# What strain along [010] under uniaxial stress gives MgGeO3 (Cmcm) the band gap we are after

The aim was a band gap of 4.692 eV for MgGeO3 (Cmcm), within 0.007 eV, by adjusting the strain along [010] under uniaxial stress. All runs were HSE06 calculations in the unnamed code. The crystal structures themselves come from an earlier relaxation with r2SCAN. I should mention that I'm limited to 0, +0.75, +1.5 and +2.25 %, and runs at any other setting aren't possible.

To begin with I did a run at 0 % and got 4.733 eV.

The first run used a setting at one end of the range, and its result was too high. That leaves only the settings on one side, so I tried +0.75 % next, which gave 4.690 eV.

That falls within the tolerance, so no further runs were needed.

Interpolating between the runs, exactly 4.692 eV would be reached at about +0.715 %.